# Finding a crystal with a chosen band gap among crystals of space group Pm

Which crystal should we pick? The candidates are 15 crystals of space group Pm. The goal is a band gap of 2.09 eV, within 0.04 eV. We compute the band gap of each candidate separately, with PBE in GPAW 26.7.0. Keep in mind where the structures come from. They were relaxed earlier with rev-vdW-DF2.

To guide the choice, we use the mean atomic mass. It is known for all candidates, as listed below.

```
candidate,mean atomic mass (u)
Mo4Te5Se3,104.89
Ti4Te6SeS,89.01
Zr2Pb2Se5S,102.38
Ge8TeSe4S3,70.04
Re4Te5Se3,134.98
Ge8TeSe5S2,72.98
TaMoO4,56.82
Sn8TeSe5S2,96.02
Pb8TeSe5S2,140.26
WSiAs2O8,40.81
Ge3SnO4,50.07
Ge4Te2SeS,82.09
SnPb3TeSe3,138.10
WMoTe2Se2,115.49
Pt2Se3S,109.86
```

Here a rule from crystals of space group Pm helps. As the mean atomic mass goes up, the band gap mostly goes down in these crystals. We choose accordingly.

Candidate one is Ge8TeSe5S2, with a result of 0.67 eV. To bring the value up, the next candidate has a lower mean atomic mass: WSiAs2O8 (40.81 u). The result is 2.10 eV. This crystal meets the target, 2.09 eV, and we stop after two runs.